At what share of Zr replaced by Hf is the formation energy of ZrMn2 (P6_3/mmc) equal to −0.307 eV/atom, within 0.003 eV/atom? We settle this with PET-OMat-S calculations in UPET. Calculations can be done at 0, 25, 75 and 100 % and at no other settings.

Our first calculation is at 0 %, and it gives −0.241 eV/atom.

We started at the edge of the range and landed too high. From here the search can only go one way, so we try 25 %. This gives −0.257 eV/atom.

Closer, but short of the target, so the next run is at 100 %, a bit further. Result: −0.308 eV/atom.

This is within the tolerance, and no further runs are needed.